**Mean nearest-neighbour distance of Si2SnC (R3m) as a function of share of Sn replaced by Ge**

The search determines the share of Sn replaced by Ge at which the mean nearest-neighbour distance of Si2SnC (R3m) reaches 2.060 Å to within 0.002 Å, using PBE calculations in GPAW. The computed data cover only the settings 0, 33.3, 66.7 and 100 %.

The search starts at 33.3 %, with 2.085 Å. To learn which way lowers the value, which is too high, a second run at 66.7 % follows, with 2.069 Å. A linear estimate places the target at about 85 %. The run at the nearest setting, 100 %, yields 2.060 Å. This meets the target within the tolerance and concludes the search.

The following table lists all runs in chronological order.

| share replaced (%) | mean nearest-neighbour distance (Å) |
|---|---|
| 33.3 | 2.085 |
| 66.7 | 2.069 |
| 100 | 2.060 |